Finding the strain along [11-20] under uniaxial stress that gives SrMgS2 (R-3m) the wanted volume per atom

The goal is a volume per atom of 22.65 Å³ for SrMgS2 (R-3m), within 0.02 Å³. We change the strain along [11-20] under uniaxial stress and calculate the volume per atom with PBE, using GPAW. The available settings are -1, 0, +1 and +2 %. No other values can be used.

First we calculate at 0 %. This gives 22.54 Å³. So far the result is too low. We use a known fact here: stretching a crystal usually gives it more volume. This points to +1 %, which gives 22.64 Å³. This lies within the tolerance. The search took two runs.